Finding the thickness of a film with (0001) faces at which SiO2 (P3_221) reaches a target electron affinity

At which thickness of a film with (0001) faces does the electron affinity of SiO2 (P3_221) reach 4.79 eV, within 0.01 eV? Calculations with PBE+D3 in Quantum ESPRESSO 7.5 are used to find it. Before these calculations, all structures were relaxed with PBE. Only the settings 7.4, 11, 14.7 and 18.4 Å are available for runs.

Run 1, at 14.7 Å: 4.74 eV. This is under the target. A second point is needed to see which way to move, so the next run is at 7.4 Å: 4.98 eV. The results at 7.4 Å and 14.7 Å lie on either side of the target. A run at 11 Å gives 4.79 eV. This matches the target within tolerance. Three runs in total.